**Looking through crystals of space group Im-3m for a given heat capacity at 300 K**

The task here is to find, among 13 crystals of space group Im-3m, a crystal whose heat capacity at 300 K is 22.03 J/(K·mol of atoms) within 0.10 J/(K·mol of atoms). Each candidate is calculated in turn with PBEsol in VASP. As a starting point, earlier calculations supply the volume per atom of each candidate, summarised below.

| candidate | volume per atom (Å³) |
|---|---|
| Al4CoOs3 | 13.0 |
| LiSc3Pd4 | 16.5 |
| Nb7Au | 17.3 |
| Al4NiRh3 | 12.9 |
| Al4NiOs3 | 13.1 |
| Sc3AlIr4 | 15.5 |
| Sc4Cu3Ru | 16.4 |
| Sc4Cu3Ag | 17.4 |
| Ti4BeRu3 | 13.8 |
| Al4CoRu3 | 12.8 |
| Al4Co3Ru | 11.8 |
| Y4Cd3Hg | 24.9 |
| Ru3OsSi4 | 12.4 |

The search is guided by a trend seen in earlier results for crystals of space group Im-3m, namely that those with a larger volume per atom mostly also have a higher heat capacity at 300 K. For Sc3AlIr4, the first candidate, the calculation yields 23.34 J/(K·mol of atoms). To bring the value down, the next candidate is Al4Co3Ru, with a smaller volume per atom, namely 11.8 Å³. Its result is 22.07 J/(K·mol of atoms). This is close enough to the target of 22.03 J/(K·mol of atoms), so this is the crystal we set out to find.